The question here is which of 15 crystals that contain nickel has a transverse speed of sound of 4.135 km/s, within 0.030 km/s, with the transverse speed of sound calculated for one candidate at a time at the rigid-ion Morse level in LAMMPS.

For each of the candidates, the volume per atom has already been calculated in earlier work, and these values are collected in the table below.

| candidate | volume per atom (Å³) |
|---|---|
| Ti2Mn3NiO8 (R-3m) | 11.446 |
| Zn2NiO3 (Imm2) | 11.729 |
| ZrNiO3 (R-3) | 11.750 |
| TiZn3NiSiO8 (R3m) | 9.997 |
| ZrTiCoNiO6 (R3) | 11.152 |
| Co2Ni3O5 (R-3m) | 9.328 |
| Mg4NiO5 (C2/m) | 9.459 |
| Zn2Ni3O5 (R-3m) | 9.137 |
| Ti2CoNiO6 (R3) | 10.494 |
| Ti2ZnNiO6 (R3) | 10.376 |
| NiO (R-3m) | 9.193 |
| ZnNi3O4 (R-3m) | 9.159 |
| TiNi4SiO8 (F-43m) | 10.056 |
| TiMnNiO4 (Imma) | 11.143 |
| NiSnO3 (R3c) | 11.069 |

Among crystals that contain nickel, earlier results indicate that a larger volume per atom mostly goes together with a lower transverse speed of sound, which served as a guide in selecting the next candidate.

The search starts with Ti2CoNiO6, for which the calculation gives 3.979 km/s. Because the last value is too low, TiNi4SiO8 is chosen next for its smaller volume per atom of 10.056 Å³, yielding 4.129 km/s. The crystal thus satisfies the requirement, and the search concluded after two runs.